**Finding the biaxial strain in the (001) plane that gives CsAgF3 (I4/mcm) the wanted volume per atom**

Task: find the biaxial strain in the (001) plane at which the volume per atom of CsAgF3 (I4/mcm) reaches 18.9 Å³, within 0.1 Å³. We answer this with MACE-MPA-0 calculations in MACE. You can run the calculation at 0, +1.5, +3 and +4.5 %, but at no other setting.

First we calculate at +4.5 %. This gives 19.8 Å³. The current value is too high. Because stretching a crystal usually gives it more volume, the next setting is +1.5 %. This run gives 18.9 Å³. That meets the target of 18.9 Å³. No more runs are needed.